Biaxial strain in the (001) plane needed for a given density in Cu3Ag2Se4 (P-43m)

Search over biaxial strain in the (001) plane for Cu3Ag2Se4 (P-43m). Target density: 6.327 g/cm³ ± 0.004 g/cm³. Method PBEsol, program VASP. The grid of settings is fixed at -1.6, -0.8, 0, +0.8 and +1.6 %, so every run has to use one of these.

The starting run, at 0 %, yields 6.339 g/cm³. Current result: too high. Because stretching a crystal usually lowers its density, +1.6 % is the setting to try next. The run gives 6.297 g/cm³. Straight-line estimate: +0.46 %. Next run at +0.8 %, the nearest available, returns 6.318 g/cm³. No setting meets the target. 0 % and +0.8 % are neighbours, and 6.327 g/cm³ lies between their results, but neither result is within tolerance. The closest is +0.8 % at 6.318 g/cm³. A straight line between the two results reaches 6.327 g/cm³ at about +0.46 %.